The aim is to find, among 14 crystals with the half-Heusler structure, a crystal whose longitudinal speed of sound is 4.11 km/s within 0.08 km/s. We calculate one candidate after another, using PBEsol in GPAW. The table below lists the known mean atomic mass of each candidate.

| candidate | mean atomic mass (u) |
|---|---|
| CaAuAs | 104 |
| ScPtSb | 121 |
| VFeP | 46 |
| VRuSi | 60 |
| AlGaAu | 98 |
| ScPdSb | 91 |
| TiNiSn | 75 |
| LiAlSn | 51 |
| HfPtSi | 134 |
| ScNiSb | 75 |
| AlGaCo | 52 |
| NbRhPb | 134 |
| MgZnSn | 69 |
| NbFeSb | 90 |

Previous results for crystals with the half-Heusler structure point to a simple trend, in which those with a higher mean atomic mass mostly have a lower longitudinal speed of sound. The choice of candidates follows this trend.

1. For the first candidate, AlGaCo, the calculation gives 5.76 km/s.
2. Too high, so we move to a higher mean atomic mass and try AlGaAu (98 u). Its result is 4.12 km/s.

The value agrees with the target within the tolerance, and the search is complete after two runs.